### The pressure at which MgAg (CsCl type) reaches the wanted volume per atom

The aim was a volume per atom of 15.33 Å³ for MgAg (CsCl type), within 0.10 Å³, by adjusting the pressure. All runs were PBEsol calculations in the unnamed code. We can run at 0, 5, 10 and 15 GPa, but not at anything in between or beyond those.

The first run, at 0 GPa, gave 17.71 Å³. Because pressure lowers the volume per atom, a value that is too high tells you which side of the range to search. I therefore went to 5 GPa and got 16.68 Å³.

A straight line through the last two runs reaches the target at about 11.6 GPa. The nearest available setting is 10 GPa, which gave 15.90 Å³. Fitting a straight line to the last two runs points to about 13.7 GPa. The run at 15 GPa, as close to that as the settings allow, gave 15.28 Å³. That falls within the tolerance, so no further runs were needed.